**Search for the biaxial strain in the (0001) plane that gives TaNbAl10 (P312) a target mean nearest-neighbour distance**

At which biaxial strain in the (0001) plane does TaNbAl10 (P312) have a mean nearest-neighbour distance of 2.7995 Å? A deviation of up to 0.0007 Å is accepted. The search uses PBE calculations run in GPAW. Calculations can be performed at 0, +0.75, +1.5 and +2.25 % and at no other setting.

The first run is made at 0 %. It gives 2.8057 Å. Step one took the extreme setting. The value came out too high. This leaves settings on a single side. +1.5 % is chosen next. The result is 2.7952 Å. Drawing a straight line through the last two runs puts the target at about +0.89 %. The run is made at +0.75 %, as close as possible. It gives 2.8000 Å. This value is within the tolerance around the target of 2.7995 Å. The search is complete after three runs.